The density of Al9CuAgIr (P4mm) as a function of biaxial strain in the (001) plane

For Al9CuAgIr (P4mm), we seek the biaxial strain in the (001) plane at which the density comes to 5.308 g/cm³ within 0.007 g/cm³, using PBE calculations in SIESTA. Calculations are available only at 0, +0.75, +1.5 and +2.25 %, so the answer must be chosen from these settings.

Starting at +2.25 % gives 5.260 g/cm³.

Because stretching a crystal usually lowers its density, a value that is too low calls for a move to +1.5 %. That setting gives 5.306 g/cm³. This meets the target of 5.308 g/cm³ within the tolerance, and no further runs are needed.